## A search among crystals of space group I4/mmm that contain oxygen for a prescribed minimum direct gap

The task is to identify which of 11 crystals of space group I4/mmm that contain oxygen has a minimum direct gap of 4.16 eV, within 0.10 eV. The minimum direct gap is calculated with LAK in VASP, one candidate at a time. All structures were first relaxed using PBE, and the present calculations were performed on these relaxed structures.

For all candidates, the mean atomic mass is available in advance, as shown below.

```
candidate	mean atomic mass (u)
Sr4Bi2O	112.06
Sr4Sb2O	87.14
Bi2SeO2	105.79
Sr4P2O	61.20
Ba2SnO4	65.34
Sr4As2O	73.76
Sr3Zr2O7	46.44
Sr2HfO4	59.68
Zr3Hf2O10	52.71
Ba2PbO4	77.98
CsAgO	85.59
```

Among crystals of space group I4/mmm that contain oxygen, a higher mean atomic mass has in earlier results mostly gone with a smaller minimum direct gap, and the selection is guided accordingly.

For Bi2SeO2, the first candidate, the minimum direct gap comes out as 1.90 eV.

As the result falls short of the target, the next candidate should have a lower mean atomic mass. Ba2SnO4, at 65.34 u, is chosen and yields 3.67 eV.

Drawing a straight line through the two most recent results, one expects the target at a mean atomic mass of roughly 54.14 u. Among those left, Zr3Hf2O10 (52.71 u) is nearest, and its result is 4.12 eV.

It is thus the crystal that was sought, and the search ends here.